Which thickness of a film with (100) faces brings the density of states near the Fermi level of Sc3CoC4 (Immm) to 0.89 states/eV per atom? We accept anything within 0.01 states/eV per atom. To find out, we run PBEsol in Quantum ESPRESSO. The catch is that runs exist for 3.4, 5.1, 6.8 and 8.5 Å and for nothing in between.

First try: 5.1 Å. That gives 0.87 states/eV per atom.

We are below the target. To learn which way to move, we run at 6.8 Å. The result is 0.75 states/eV per atom.

That step went the wrong way. So we go to the other side, to 3.4 Å. It gives 0.89 states/eV per atom.

That is close enough to the target. The search took three runs.